The task is to find a crystal among 13 crystals that contain tantalum whose mean nearest-neighbour distance is 2.19 Å. A deviation of 0.03 Å is allowed. We calculate one candidate after another with PET-OMat-S in UPET 0.3.1.

Each candidate comes with a known mean atomic mass. Here are the values.

| candidate | structure | mean atomic mass (u) |
|---|---|---|
| TaMn2 | P6_3/mmc | 96.94 |
| Ta4GaSe8 | F-43m | 109.64 |
| ZrTa3Si3Ge | Pm | 98.87 |
| Ba2TaBiO6 | Fm-3m | 76.06 |
| HfTa3C4 | C2/m | 96.17 |
| TaNbAl6 | C2/m | 54.47 |
| Ta3Mn3Sb2 | Pmm2 | 118.90 |
| HfTaSi4 | F222 | 78.63 |
| Ta5C6 | P6_3/mcm | 88.80 |
| TaV | P-3m1 | 115.95 |
| TaV3O8 | Cmmm | 38.48 |
| TaVGe | I4/mmm | 101.51 |
| TaV3O8 | Pmmm | 38.48 |

We know something about crystals that contain tantalum from earlier results. Their mean atomic mass and mean nearest-neighbour distance mostly rise together. So a candidate with a higher mean atomic mass likely has a larger mean nearest-neighbour distance.

HfTa3C4 is calculated first. Its mean nearest-neighbour distance is 2.25 Å. We are above the target. Next is Ta5C6, with a lower mean atomic mass of 88.80 u. Its result is 2.20 Å. With 2.20 Å, Ta5C6 hits the target. The search ends after two runs.